### Finding the pressure that gives GeO2 (rutile) a chosen band gap

The task here is to find the pressure that brings the band gap of GeO2 (rutile) to 4.085 eV, with a tolerance of 0.030 eV. The answer comes from calculations with HSE06 using VASP. These calculations start from structures that had been relaxed with PBEsol, not with the method used for the values themselves. Calculations are available only at the following settings: 0, 2.5, 5, 7.5 and 10 GPa.

Our starting point is 0 GPa, which gives 3.535 eV. Since the first run already sat at one end of the range of settings and its value was too low, the remaining candidates all lie on one side of it. Of these, 2.5 GPa comes next, and it gives 3.680 eV. From a straight line through the two most recent results, the target lies at about 9.5 GPa. So the next run is at 10 GPa, the nearest available setting. It gives 4.097 eV. With this, the target of 4.085 eV is met within the tolerance, and the search is complete.